Goal: among 16 crystals that contain silicon, find one with a transverse speed of sound of 1.563 km/s within 0.100 km/s. Each candidate is calculated in turn with PET-OMat-S using UPET.

Known values of mean atomic mass for the candidates are as follows.

| candidate | mean atomic mass (u) |
|---|---|
| ZrNbSi2 (Pmc2_1) | 60.1 |
| Si4GeSnPbC5 (Cm) | 47.6 |
| AlFe6Si (R-3m) | 48.8 |
| CoPtRuSi6 (P-3m1) | 58.2 |
| FeCoSiGe (P2_1) | 53.9 |
| Si4GePbN8 (I-4) | 36.0 |
| Ni2PdPtSi2Ge2 (Pm) | 77.5 |
| NbSi2 (P6_222) | 49.7 |
| Si5Ge5C2 (P3m1) | 44.0 |
| TaSi2 (Fddd) | 79.0 |
| TaNiIr2Si4 (Pm) | 92.1 |
| TiSiS4 (I4_1/amd) | 34.0 |
| Si13Ge (R3m) | 31.3 |
| WMoSi2Ge2 (P4mm) | 80.2 |
| ZrNiSi2 (P4/mmm) | 51.5 |
| Si3Sb4 (P6_3/m) | 81.6 |

Guiding the choice is a trend from earlier results for crystals that contain silicon: those with a higher mean atomic mass mostly have a lower transverse speed of sound.

With Si13Ge as the starting point, the result is 4.834 km/s.

Above target, so the search moves to a higher mean atomic mass: TaNiIr2Si4 at 92.1 u gives 1.541 km/s.

This crystal is the one sought, matching 1.563 km/s. The search ends after two runs.